We seek the strain along [1-100] under uniaxial stress for which the calculated minimum direct gap of SiC (R3m) equals 2.91 eV within 0.01 eV. All runs use GFN1-xTB in tblite. The structures used here come from an earlier relaxation with PBEsol. Only the settings 0, +1.5, +3 and +4.5 % can be computed.

We begin at +4.5 %, which yields 2.88 eV. Since the first run sat at the end of the available range and fell short of the target, the remaining candidates all lie on one side. +1.5 % is taken next and yields 2.94 eV. A straight line through the last two runs reaches the target at about +3.0 %. The nearest available setting is +3 %, which gives 2.91 eV. This agrees with the target of 2.91 eV to within the tolerance, which ends the search after three runs.